**Finding the pressure at which TiO2 (C2/m) has the desired minimum direct gap**

This search concerns TiO2 (C2/m): which pressure brings its minimum direct gap to 4.618 eV, within 0.006 eV? Each run is a calculation with HSE06 in the unnamed plane-wave code. The crystal structures had been relaxed beforehand with a different method, PBE. Runs can be carried out at the following settings only: 0, 2, 4 and 6 GPa.

The first run, at 0 GPa, gives 4.500 eV.

The first value, obtained at the extreme setting, falls short of the target. Only one side is left open, and the next run, with 4 GPa, gives 4.581 eV.

By a linear estimate from the last two runs, the target lies near 5.8 GPa. The closest available setting, 6 GPa, gives 4.619 eV.

This value meets the tolerance, and no further runs are needed.